Calculations with PBEsol in Quantum ESPRESSO 7.5 seek the biaxial strain in the (001) plane at which the band gap of AlGaIn2O6 (Cm) equals 2.10 eV, within 0.01 eV. The possible settings are -0.75, 0, +0.75 and +1.5 %. Values between them were not calculated.

The first run, at 0 %, gives 2.02 eV. The value is too low. With only one run, the direction is unclear. A run at +0.75 % gives 1.92 eV. The last two runs define a straight line. It meets the target at about -0.60 %. The next run is at -0.75 %, the nearest setting. The result is 2.10 eV. The result lies within the tolerance. No further runs were needed.